### Selection of a crystal with a given transverse speed of sound from crystals of three elements

Using UPET and PET-MAD-S 1.6, the transverse speed of sound is calculated for candidates from a set of 12 crystals of three elements, one at a time, until a value within 0.20 km/s of 2.93 km/s is found.

Each candidate is listed with its mean atomic mass, which does not need to be calculated.

| candidate | structure | mean atomic mass (u) |
|---|---|---|
| NbMoS4 | Pmn2_1 | 52.85 |
| Si3Ge3N8 | R3 | 29.59 |
| Al2CS | R3m | 24.51 |
| HfTi2C3 | I4/mmm | 51.71 |
| Zr4Si7Ge | Cm | 52.84 |
| ScBN2 | P4/mmm | 20.95 |
| Al4SbAs3 | Amm2 | 56.81 |
| BeAgN | P2_1/c | 43.63 |
| IrMoO5 | Amm2 | 52.60 |
| Cu2NF | P-4m2 | 40.02 |
| Ag2SnBi | P-6m2 | 135.86 |
| YSc2N3 | P-3m1 | 36.81 |

Among crystals of three elements, a higher mean atomic mass has mostly gone with a lower transverse speed of sound in earlier results. The next candidate is chosen on this basis. Starting with NbMoS4, the calculation yields a transverse speed of sound of 3.80 km/s. The value is too high. Al4SbAs3, with its higher mean atomic mass of 56.81 u, is calculated next and yields 3.05 km/s. The result agrees with the target of 2.93 km/s within the tolerance. This crystal is therefore the one sought, found after two runs.